The target is a mean nearest-neighbour distance of 2.8049 Å, within 0.0300 Å. The candidates are 15 crystals that contain germanium. One candidate at a time is calculated with PBEsol in SIESTA.

The following table lists each candidate with its mean atomic mass.

| candidate | mean atomic mass (u) |
|---|---|
| MgGeN2 (Pna2_1) | 31.24 |
| Ni3PdSi3Ge (Pm) | 54.92 |
| Ni2PdPtGe4 (Pm) | 88.68 |
| Na2GeO3 (Cmc2_1) | 27.77 |
| Ge2SeS (P4/mmm) | 64.07 |
| Si5GeP8 (Pm) | 32.92 |
| TaW3Si3Ge (Pmm2) | 111.17 |
| LiGeBO4 (I-4) | 22.05 |
| Ga2GeTe4 (I-4m2) | 103.21 |
| Ge2Sb2Te4Se (Cm) | 108.68 |
| SiGe2Sn (Cm) | 73.01 |
| InCuGe2O6 (R3) | 41.96 |
| Na2GePbS4 (C2/m) | 56.76 |
| Co3NiGe4 (R3) | 65.75 |
| VGeSnC (Pmm2) | 63.57 |

Earlier results for crystals that contain germanium show a trend. Those with a higher mean atomic mass mostly have a larger mean nearest-neighbour distance. This guides the choice of candidate.

1. The search starts with Ge2SeS. The result is 2.7577 Å.
2. The target is higher. Hence Co3NiGe4 is tried, whose mean atomic mass is higher at 65.75 u. Its value is 2.3793 Å.
3. The step to Co3NiGe4 went the wrong way. The rule of thumb does not always hold. The mean atomic mass is one factor among others. A result that is too low calls for a higher mean atomic mass. The candidate Ge2Sb2Te4Se has 108.68 u. It yields 2.8194 Å.

This crystal is the one that was looked for.